## Finding the share of Si replaced by Ge that gives CdSiAsP (Cc) a chosen band gap

We seek the share of Si replaced by Ge at which CdSiAsP (Cc) has a band gap of 0.9 eV, to within 0.1 eV. The answer comes from PBEsol calculations run in GPAW. Calculations are available only at 0, 25, 50, 75 and 100 %.

The initial run is made at 50 % and gives 0.7 eV. The result lies below the target. A single run gives no direction, so the next run is at 100 %. This yields 0.2 eV. A linear estimate from the last two results points to about 30 %. The closest setting that can be used is 25 %. It yields 0.9 eV. With this value the target is reached within the tolerance. The search is complete.